**Adjustment of strain along [111] under uniaxial stress for a prescribed band gap of Li2O (antifluorite)**

Sought: the strain along [111] under uniaxial stress that gives Li2O (antifluorite) a band gap of 5.67 eV, within 0.01 eV. All runs were made with r2SCAN in Quantum ESPRESSO. Relaxation of the crystal structures had been carried out with PBEsol in advance. No settings other than 0, +1.5, +3 and +4.5 % were considered in the calculations.

The search is started at 0 %, where 5.74 eV is obtained.
The extreme setting used first gave too high a value. Consequently, only the settings on one side were left to be tried, and the run with +1.5 % followed, yielding 5.70 eV.
A linear estimate through the last two results gives about +2.6 %. The closest available setting, +3 %, is used next and yields 5.67 eV.
The deviation from the target is within the tolerance. The search was therefore closed.